Target: a density of 8.649 g/cm³ (tolerance 0.030 g/cm³) for WMoSi3Ge (Pm), adjusted through the biaxial strain in the (001) plane. Method: PET-MAD-S 1.6, UPET. Calculations are available only at -2, -1, 0, +1 and +2 %.

The first run, at -2 %, gives 9.094 g/cm³. The result is too high. The side of the next step is fixed by the fact that stretching a crystal usually lowers its density, and the run at 0 % gave 8.803 g/cm³.

A linear estimate based on the last two runs gives about +1.1 %. Of the available settings, +1 % is closest. It yields 8.655 g/cm³. This value lies within the tolerance of the target, and the search stops here.